A screen of crystals that contain germanium for a target band gap

The question is which of 12 crystals that contain germanium has a band gap of 0.894 eV, within 0.100 eV. The band gap is calculated for one candidate at a time with HSE06@PBE in GPAW 26.7.0. These calculations start from structures relaxed with PBEsol. The following table lists each candidate with its mean atomic mass.

<table>
<tr><th>candidate</th><th>mean atomic mass (u)</th></tr>
<tr><td>MgGe3O4 (P2_1/m)</td><td>38</td></tr>
<tr><td>Ga4GeO8 (C2/m)</td><td>37</td></tr>
<tr><td>CdGeO3 (R-3c)</td><td>47</td></tr>
<tr><td>Si3Ge2C3 (Fmm2)</td><td>33</td></tr>
<tr><td>SiGe (R3)</td><td>50</td></tr>
<tr><td>SiGe5 (Imm2)</td><td>65</td></tr>
<tr><td>In2GeSnO7 (Cm)</td><td>48</td></tr>
<tr><td>Ge3N4 (P31c)</td><td>39</td></tr>
<tr><td>Si5GeN8 (I-4)</td><td>23</td></tr>
<tr><td>Ge5Te2Se2S (Cm)</td><td>81</td></tr>
<tr><td>Si5GeC6 (Cm)</td><td>24</td></tr>
<tr><td>K2GeAs2 (Ibam)</td><td>60</td></tr>
</table>

This search draws on earlier results for crystals that contain germanium. In those, the band gap was mostly smaller when the mean atomic mass was higher. The next candidate is chosen accordingly.

The first candidate is Si5GeC6. Its band gap comes out as 2.268 eV. The value is too high. The search moves to a higher mean atomic mass. For Ge3N4, with 39 u, the result is 3.686 eV. The step to Ge3N4 went the wrong way. The rule of thumb does not always hold. The mean atomic mass is one factor among others. With the value above the target, Ge5Te2Se2S is tried next for its higher mean atomic mass of 81 u. The result is 0.507 eV. The result falls short. Next comes SiGe5, with a lower mean atomic mass of 65 u. The calculation gives 0.888 eV. This crystal is the one that was looked for.